We look for the biaxial strain in the (0001) plane that gives Al3Ga5Se8 (P3m1) a minimum direct gap of 1.113 eV, within 0.050 eV. Each run is a PBE+D3(BJ) calculation in VASP. Pick the setting from this list: 0, +1, +2 and +3 %. Other values cannot be run.

Run 1 is at 0 %. We get 1.214 eV. The first run used the setting at one end of the range, and its value is too high. Only settings on one side are left. The next run uses +2 %. It gives 0.762 eV. The target lies between the results at 0 % and +2 %. So we try +1 %, which lies between them. The result is 0.983 eV. The search ends without a match. The results for 0 % and +1 % enclose 1.113 eV, but both miss the tolerance. We report 0 %, which gives 1.214 eV. A straight line between the two points gives roughly +0.4 %.